The question is which of 10 crystals that contain ruthenium has a formation energy of -0.18 eV/atom, to within 0.03 eV/atom. The formation energy is calculated for one candidate at a time with the unnamed plane-wave code at the PBEsol level. For each candidate the mean nearest-neighbour distance has been computed before, and the results are set out here.

| candidate | structure | mean nearest-neighbour distance (Å) |
|---|---|---|
| Al3CuRu2 | P4/mmm | 2.542 |
| RuMo | P-3m1 | 2.658 |
| Ti2RuC2N | P-3m1 | 2.120 |
| CoCu4Ru | P4/mmm | 2.400 |
| TiGaRu2 | P4/mmm | 2.609 |
| Ta5RuW4 | P4/mmm | 2.764 |
| Sc2TaNbRu4 | P4/mmm | 2.722 |
| Ba2RuSnO6 | P4/mmm | 2.174 |
| Al2Ru | Pnma | 2.557 |
| VRuGe2 | Heusler | 2.626 |

Which candidate to try is decided with reference to crystals that contain ruthenium, for which earlier work shows that a larger mean nearest-neighbour distance is mostly accompanied by a higher formation energy.

1. We begin with Al3CuRu2, which gives -0.57 eV/atom.
2. Being too low, the result points towards a larger mean nearest-neighbour distance. The choice falls on RuMo (2.658 Å), which gives 0.12 eV/atom.
3. A linear estimate places the target at a mean nearest-neighbour distance of about 2.608 Å, and the remaining candidate nearest to it is TiGaRu2, whose mean nearest-neighbour distance is 2.609 Å. Its result is -0.61 eV/atom.
4. On a linear estimate from the last two results, the target corresponds to a mean nearest-neighbour distance of roughly 2.638 Å. The closest remaining candidate is VRuGe2, at 2.626 Å, which yields -0.18 eV/atom.

This is the crystal that was sought, and the search ends after four runs.